Goal: find, among 10 crystals of space group P4/mmm that contain oxygen, one with a Young's modulus of 164.61 GPa (±4.00 GPa). Each candidate is calculated in turn with PET-OMAD-S in UPET 0.3.1.

Earlier calculations give the mean nearest-neighbour distance of each candidate:

| candidate | mean nearest-neighbour distance (Å) |
|---|---|
| Ba2TaGaO6 | 2.14 |
| CrMoO6 | 1.82 |
| Ba2GaSbO6 | 2.14 |
| CaCdO2 | 2.36 |
| WTeO6 | 1.91 |
| Re3MoO12 | 1.87 |
| BaSrHf2O6 | 2.22 |
| WSeO6 | 1.84 |
| WSO6 | 1.75 |
| MoTeO6 | 1.91 |

For crystals of space group P4/mmm that contain oxygen, previous calculations show mean nearest-neighbour distance and Young's modulus mostly moving in opposite directions: a larger mean nearest-neighbour distance, a lower Young's modulus. The choice follows from that. I started with CrMoO6. Its Young's modulus comes out as 293.68 GPa. Above the target. A larger mean nearest-neighbour distance is tried with BaSrHf2O6 (2.22 Å), which gives 247.73 GPa. Since the value is too high, the next candidate is CaCdO2, whose mean nearest-neighbour distance is larger (2.36 Å). Result: 162.60 GPa. So this one matches 164.61 GPa, and the search ends here.